Calculations with PBEsol in Quantum ESPRESSO are made for one candidate at a time to find which of 9 crystals of space group P4_2/mcm has a formation energy of −1.4685 eV/atom to within 0.1000 eV/atom. The known mean atomic mass of each candidate is listed below.

| candidate | mean atomic mass (u) |
|---|---|
| ZrWC | 95.7 |
| LaAl2BiO6 | 49.8 |
| KSbF6 | 34.4 |
| BaRu2PbO6 | 64.3 |
| KBiF6 | 45.3 |
| K2TiAg2Te4 | 94.7 |
| Y2O3 | 45.2 |
| KNbF6 | 30.7 |
| KTaF6 | 41.8 |

Guiding rule, from earlier results for crystals of space group P4_2/mcm: the mean atomic mass and the formation energy mostly rise together, so a higher mean atomic mass points to a higher formation energy. First candidate: ZrWC. Calculated formation energy: 0.0350 eV/atom. The result is too high. BaRu2PbO6, with a lower mean atomic mass (64.3 u), follows and gives −1.4300 eV/atom. That matches the target of −1.4685 eV/atom, so this crystal is the one sought. The search is complete after two runs.